The minimum direct gap of CsPbF3 (cubic perovskite) was to be brought to 2.99 eV, within 0.01 eV, by choosing the biaxial strain in the (001) plane. Each run used PBE in VASP 6.6.1. Runs were possible only at -1.5, -0.75, 0, +0.75 and +1.5 %.

Run 1 was made at 0 % and gave 2.95 eV.
Since the result was too low and the direction was not yet known, a run at +0.75 % was added. It returned 2.97 eV.
From a straight line through the last two points, the target lay at about +1.50 %. A run at the nearest available setting, +1.5 %, returned 2.99 eV.
This was close enough to 2.99 eV to end the search. In total it took three runs.